The aim is to find the strain along [0001] under uniaxial stress at which MgZnO2 (P3m1) has a volume per atom of 12.47 Å³, to within 0.01 Å³. Each trial setting is calculated with PBE using VASP. Runs are available at 0, +1.2, +2.4 and +3.6 % and at no other settings.

Starting at 0 %, we get a result of 12.28 Å³. The value obtained so far is too low. Since stretching a crystal usually gives it more volume, the next run uses +1.2 %, which gives 12.34 Å³.

Drawing a straight line through the last two points puts the target near +3.8 %. We run the closest available setting, +3.6 %, and obtain 12.46 Å³. That meets the target: at +3.6 % the result is 12.46 Å³, found after three runs.